### Selecting among crystals of space group P-3m1 by minimum optical phonon frequency

Calculations with PBEsol in SIESTA are used to find, among 9 crystals of space group P-3m1, one whose minimum optical phonon frequency is 97.7 cm⁻¹ within 2.0 cm⁻¹. Candidates are taken one at a time. The table below gives the bulk modulus of each candidate, taken from earlier calculations.

| candidate | bulk modulus (GPa) |
|---|---|
| Y2O3 | 149.85 |
| Cs3As2Cl9 | 20.84 |
| BaHg2P2 | 61.75 |
| Mg2CdBi2 | 42.96 |
| BaPb2As2 | 36.79 |
| NiPdBi2 | 101.59 |
| Hg2SnS3 | 80.81 |
| BaPb2P2 | 36.99 |
| CsKBr2 | 14.63 |

Earlier results for crystals of space group P-3m1 show that those with a higher bulk modulus mostly have a higher minimum optical phonon frequency. This trend, which holds for crystals of space group P-3m1, guides the choice of candidates. First, BaHg2P2 is calculated, giving a minimum optical phonon frequency of 46.0 cm⁻¹. The value is too low. A crystal with a higher bulk modulus is taken next, Y2O3 (149.85 GPa), and gives 139.1 cm⁻¹. A linear estimate based on the last two results puts the required bulk modulus at about 110.67 GPa. The nearest candidate left is NiPdBi2, with 101.59 GPa, and the calculation gives 97.4 cm⁻¹. This is the crystal sought, as its value is close enough to 97.7 cm⁻¹.